### Searching over the biaxial strain in the (0001) plane for a target volume per atom in V2SiS2N2 (P-6m2)

We look for the biaxial strain in the (0001) plane that brings the volume per atom of V2SiS2N2 (P-6m2) to 11.55 Å³, with a tolerance of 0.02 Å³, using PBE calculations in VASP. Calculations can only be run at the following settings: -2.4, -1.6, -0.8 and 0 %.

At 0 %, the first calculation gives 11.69 Å³. Our value is too high. It is known that stretching a crystal usually gives it more volume, so the search continues with -1.6 %. This gives 11.39 Å³. A linear estimate from the last two runs puts the target at about -0.75 %. The nearest setting we can use is -0.8 %, giving 11.54 Å³. The target of 11.55 Å³ is met within the tolerance, and the search ends here.